**Tuning the mean nearest-neighbour distance of ScBP2 (P-3m1) by pressure**

The aim is to find the pressure at which ScBP2 (P-3m1) has a mean nearest-neighbour distance of 2.224 Å, to within 0.002 Å. Calculations were carried out with r2SCAN in the unnamed plane-wave code. The setting may take the values 0, 2.5, 5 and 7.5 GPa and no others.

At 7.5 GPa, the initial calculation yields 2.210 Å. The result up to this point is too low. Given that pressure usually brings the atoms closer together, the setting 5 GPa is taken next, and it gives 2.224 Å. This agrees with the target of 2.224 Å within the tolerance, and the search ends after two runs.